The goal is a mean nearest-neighbour distance of 2.2585 Å, with a tolerance of 0.0300 Å, among 16 crystals of four elements. We work through them one by one with LDA calculations in VASP.

The table gives the mean atomic mass for each candidate, which we have already.

```
candidate           mean atomic mass (u)
IrRu2MoO8 (Cmm2)                   51.53
Zr2TaWSi4 (Pm)                     82.45
Al2SnPbO6 (P4/mmm)                 47.59
Sr2LuNbO6 (P4/mmm)                 53.91
ScGe2SbSe5 (P3m1)                  78.54
AlGa3SbP3 (Pmm2)                   56.35
Mg6Te4SeS (P3)                     63.94
ZrTiMn2O6 (R3)                     34.50
VCo2MoSb4 (P-6m2)                  93.97
Cd6TeSe3S2 (P3m1)                  91.92
TaAl5Si2C4 (P-3m1)                 35.01
LaScAl2O6 (P4/mmm)                 33.38
TiMnZn2O6 (P4/mmm)                 32.96
InGaZnO4 (R3m)                     44.85
BaAgTeF (P4/nmm)                   97.95
Al2Ga2PN3 (I-42m)                  33.30
```

We can lean on what is known for crystals of four elements. There, those with a higher mean atomic mass have mostly shown a larger mean nearest-neighbour distance, and this guides the choice.

1. For the first run we take InGaZnO4 and get 1.9648 Å.
2. We're under the target, so the next candidate should have a higher mean atomic mass. Mg6Te4SeS has 63.94 u, and it comes out at 2.5866 Å.
3. A linear estimate from the last two results points to a mean atomic mass of roughly 53.87 u. So we take Sr2LuNbO6, whose mean atomic mass is 53.91 u, and get 2.1412 Å.
4. Fitting a straight line through the last two results gives a mean atomic mass near 56.55 u. We pick AlGa3SbP3, at 56.35 u, the nearest one left, and get 2.3895 Å.

We've now done four runs, and it's worth stepping back. The pattern in the results, together with the search rule, points to a mean atomic mass between 53.91 u and 56.35 u. When we check the candidates we haven't run yet, none of them has a value there. So we stop here without a match, and the closest result remains 2.1412 Å for Sr2LuNbO6.